Calculations at the PET-OMAD-S level with UPET 0.3.1 were used to find the biaxial strain in the (100) plane for which the volume per atom of Ge2SnPb (Pmm2) equals 29.309 Å³ to within 0.040 Å³. Runs can be performed only at the settings -2.4, -1.6, -0.8 and 0 %, and no intermediate values are accessible.

At 0 %, a value of 30.015 Å³ was obtained. The value obtained so far was too high. Since stretching a crystal usually gives it more volume, the search moved to −0.8 %, which gave 29.803 Å³.

A linear estimate based on the last two results places the target near −2.66 %. The closest available setting is −2.4 %, at which 29.305 Å³ was obtained. This result agrees with the target within the tolerance, so that no further runs were required.